I had 8 crystals that contain niobium and wanted one with a minimum direct gap of 2.09 eV, give or take 0.09 eV. Using SCAN in VASP 6.6.1, I calculated the minimum direct gap for one candidate after another. I used crystal structures that had already been relaxed with HSE06. The table gives the mean atomic mass of each candidate, which I knew beforehand:

```
candidate	structure	mean atomic mass (u)
NbCuN2	R-3m	46.12
NbAgN2	R-3m	57.20
NbAuN2	R-3m	79.47
LiNbN2	R-3m	31.96
NbTlF8	Amm2	44.93
Nb2MoO8	Cmm2	37.25
TaNb3Ga4O16	C2	41.44
NbAlO4	P2_12_12	30.65
```

Earlier results for crystals that contain niobium show that those with a higher mean atomic mass mostly have a smaller minimum direct gap, and I used this to guide my choice.

1. The search opens with NbCuN2, whose minimum direct gap turns out to be 0.86 eV.
2. The result is below the target, so I picked NbAlO4, whose mean atomic mass is lower at 30.65 u. It gives 3.12 eV.
3. Fitting a straight line to the last two results suggests a mean atomic mass of about 37.70 u. The nearest remaining candidate, Nb2MoO8 with 37.25 u, gives 2.15 eV.

That meets the target of 2.09 eV, so this crystal is the one.